One candidate at a time, MACE-MPA-0 calculations in MACE 0.3.16 give the Young's modulus of 13 crystals of space group P4/nmm that contain phosphorus until one reaches 103.56 GPa, within 5.00 GPa. For each candidate, earlier calculations have already given the volume per atom:

| candidate | volume per atom (Å³) |
|---|---|
| LaFePS | 17.936 |
| NbPO5 | 12.814 |
| WPO5 | 12.121 |
| In2AsP | 22.251 |
| NaZnP | 19.269 |
| VMnP | 11.776 |
| TaPO5 | 12.248 |
| MgSnP | 22.854 |
| LaNiBP | 16.733 |
| CaGeBP | 18.578 |
| NaMnP | 17.089 |
| Li2CeP2 | 17.129 |
| TaSiP | 14.917 |

For crystals of space group P4/nmm that contain phosphorus, a larger volume per atom has mostly come with a lower Young's modulus in earlier results, and the choice uses this.

Starting with Li2CeP2 gives 73.90 GPa.

Below target, so TaSiP is chosen for its smaller volume per atom of 14.917 Å³. It yields 233.44 GPa.

A straight line through the last two results puts the target at a volume per atom of about 16.718 Å³. Closest among those left is LaNiBP (16.733 Å³), which gives 101.19 GPa.

That matches 103.56 GPa within the tolerance, so this is the crystal.